## Searching among crystals of space group R3m for a crystal with a given effective hole mass

I search 9 crystals of space group R3m for an effective hole mass of 0.46 mₑ, allowing 0.02 mₑ. One candidate at a time, I compute the effective hole mass with PBEsol+D3 in SIESTA.

Here is the minimum direct gap of each candidate as known from earlier calculations.

| candidate | minimum direct gap (eV) |
|---|---|
| InSbSe3 | 0.57 |
| AlTlAsP | 0.30 |
| AgBiPCl | 1.29 |
| SiSnC2 | 2.08 |
| Al2SeS | 2.36 |
| Al3In2As3P2 | 0.97 |
| Mg5Se2S3 | 2.70 |
| Al2TeSe | 1.27 |
| ZnSiN2 | 0.88 |

Earlier results for crystals of space group R3m show that those with a larger minimum direct gap mostly have a larger effective hole mass. I use this to choose the next candidate. For AlTlAsP, my first candidate, I obtain 0.08 mₑ. The value is too low, so the next candidate is SiSnC2, with a larger minimum direct gap of 2.08 eV. It yields 0.41 mₑ. I draw a straight line through the last two results. It meets the target at a minimum direct gap near 2.35 eV, so I take Al2SeS, with 2.36 eV, and get 0.46 mₑ. The result is within the tolerance, so this is the crystal I wanted.